We sought the thickness of a film with (11-20) faces at which the ionisation energy of Ga3AlAs4 (P3m1) reaches 5.38 eV within 0.02 eV, using PBEsol calculations in GPAW. Calculations are available only at the following settings: 4, 6, 8 and 10 Å.

An initial calculation at 8 Å yields 5.30 eV. This lies below the target. A second run at 6 Å, needed to determine the direction of change, yields 5.38 eV. The result is within the tolerance, so no further runs were required.